**Screening crystals of space group I4mm for a chosen density**

Here the question was which of 10 crystals of space group I4mm reaches a density of 2.745 g/cm³, to within 0.200 g/cm³. The candidates were done one after another with PBEsol in VASP. Before starting, we already had the mean atomic mass for all candidates, given in the following table.

```
candidate	mean atomic mass (u)
NiSi	43
CdSe	96
LaIrSi3	83
SnP	75
Sn3Se	109
ZrAgAu	132
InP	73
Al	27
RbK2YF6	37
LaRhSi3	65
```

For crystals of space group I4mm, earlier results suggest a trend: the mean atomic mass and the density tend to rise together, so those with a higher mean atomic mass mostly have a higher density. This guides which one to pick.

1. For the first run I took LaIrSi3, and the result is 7.755 g/cm³.
2. This is more than the target, which points toward a lower mean atomic mass. Al, with 27 u, gives 2.702 g/cm³.

This crystal is the answer, since its result is within the tolerance of the target.